Task: pick out, from 13 crystals of space group P4/mmm, one with a maximum zone-centre phonon frequency without LO shift of 281.1 cm⁻¹ (within 20.0 cm⁻¹). The maximum zone-centre phonon frequency without LO shift comes from PET-MAD-S 1.6 runs in UPET 0.3.1, one crystal per run. Each candidate's bulk modulus is already known from earlier work. Here they are.

| candidate | bulk modulus (GPa) |
|---|---|
| TiVC2 | 222.45 |
| TiRu2Mo | 193.17 |
| K5ICl4 | 15.14 |
| Cs2GeSnI6 | 16.76 |
| CaLiMg2 | 24.04 |
| CdSnSeS | 59.61 |
| HfNbGe2 | 141.35 |
| MgPbS2 | 64.83 |
| NaSnIBr2 | 19.39 |
| SrCaAsBr | 40.38 |
| Sn2SN | 73.32 |
| SrCaPCl | 43.66 |
| HfNbC2 | 252.07 |

We use a rule from earlier results for crystals of space group P4/mmm. A higher bulk modulus usually comes with a higher maximum zone-centre phonon frequency without LO shift. This guides the choice.

1. TiVC2 comes first. Its maximum zone-centre phonon frequency without LO shift is 655.2 cm⁻¹.
2. That is too high. So we pick a crystal with a lower bulk modulus: SrCaPCl, whose bulk modulus is 43.66 GPa. It gives 257.3 cm⁻¹.
3. The last two results, joined by a straight line, point to a bulk modulus of roughly 54.35 GPa. Next: CdSnSeS (59.61 GPa), result 130.0 cm⁻¹.
4. The result for CdSnSeS moved away from the target, against the rule of thumb. So the bulk modulus is not all that counts. We carry on. A higher bulk modulus should bring the value up. So we try HfNbGe2, at 141.35 GPa. The result is 253.7 cm⁻¹.
5. The result is below the target. We move to TiRu2Mo, with a higher bulk modulus of 193.17 GPa. Its result is 286.4 cm⁻¹.

That is the crystal we wanted. It took five runs.